Calculations (r2SCAN, VASP) are used to find at which biaxial strain in the (010) plane the density of CuAsS (Pnma) equals 4.84 g/cm³, to within 0.01 g/cm³. Runs are possible only at the following settings: -1, -0.5, 0, +0.5 and +1 %.

The first run is made at 0 %. Result: 4.90 g/cm³. Because stretching a crystal usually lowers its density, and the value obtained so far is too high, the search was moved to +0.5 %. This run gave 4.87 g/cm³.

The linear estimate is about +1.00 %. Nearest setting: +1 %. Result: 4.84 g/cm³. This meets the target of 4.84 g/cm³ within the tolerance. No further runs were made.